For YAl3Ga2N6 (P3m1), the biaxial strain in the (11-20) plane giving a band gap of 3.19 eV (within 0.02 eV) is determined by a series of HSE06@PBE runs in GPAW. The crystal structures had been relaxed beforehand with PBE. No settings other than 0, +1, +2 and +3 % were considered in the runs.

Starting at 0 %, a value of 3.22 eV is obtained. The first run was made at the extreme setting and gave a value that is too high, so only settings on one side remain. The next run, at +1 %, gives 3.18 eV.

This result lies within the tolerance, so no further runs are made. An interpolation between the runs gives about +0.75 % as the setting for exactly 3.19 eV.